At which biaxial strain in the (001) plane does the minimum direct gap of Cu2GePbS4 (I-4) reach 1.024 eV, to within 0.010 eV? Calculations with PBEsol in VASP can answer that. Here the choice is restricted: a run can be set up at -2.4, -1.2, 0, +1.2 and +2.4 %, but nowhere else.

At 0 %, the starting point, the result is 0.939 eV. That is too low, and one run does not show which way to go, so a second run is made at +1.2 %. It gives 0.884 eV. Drawing a straight line through the last two results points to roughly -1.9 %. The closest setting on offer, -2.4 %, yields 1.027 eV. That meets the target within the tolerance, so no further runs are needed.